The aim is to find the pressure at which the volume per atom of Ga2O3 (R-3c) reaches 9.66 Å³, within 0.01 Å³. This is determined by calculations with PET-MAD-S 1.6 in UPET 0.3.1. Runs can be carried out at 0, 1.5, 3 and 6 GPa and at no other settings.

Starting at 1.5 GPa gave 9.60 Å³.

As the result is too low and pressure lowers the volume per atom, the search was moved accordingly. With 0 GPa, 9.66 Å³ was obtained.

With this result inside the tolerance, the search was concluded after two runs.